This search finds the thickness of a film with (100) faces that brings the minimum direct gap of NaN3 (C2/m) to 4.31 eV, with a tolerance of 0.01 eV. All runs were done with PBEsol in VASP. Only the settings 8.9, 11.8, 14.8 and 17.7 Å can be used here, so any value in between has to be judged from these runs.

A first calculation at 17.7 Å returns 4.05 eV. Starting from an extreme setting, the first result was too low. Settings on that side are exhausted by definition, so we move inward to 14.8 Å. The result there is 4.10 eV. The last change helped but fell short. Pushing on to 11.8 Å yields 4.20 eV. The direction was right, but the step was too short. The next run, further on at 8.9 Å, gives 4.31 eV. That meets the target within the tolerance, which ends the search after four runs.